Matching a target volume per atom in ZnAg2SnTe4 (I-42m) by varying the strain along [001] under uniaxial stress

For ZnAg2SnTe4 (I-42m), the aim is a volume per atom of 30.86 Å³ within 0.01 Å³. The strain along [001] under uniaxial stress is varied, and each setting is calculated with PBEsol in GPAW. The available settings for this search are -4.5, -3, -1.5 and 0 %, so the answer has to be taken from these alone.

At -4.5 %, the starting point, the result is 30.78 Å³.

With the value too low, the choice of the next setting follows from the fact that stretching a crystal usually gives it more volume. Accordingly, -1.5 % is tried next, and it yields 30.94 Å³.

Based on a linear estimate through the last two runs, the target should lie at about -3.0 %. At -3 %, the nearest available setting, the result is 30.86 Å³.

This is within the tolerance of the target, so the search ends here.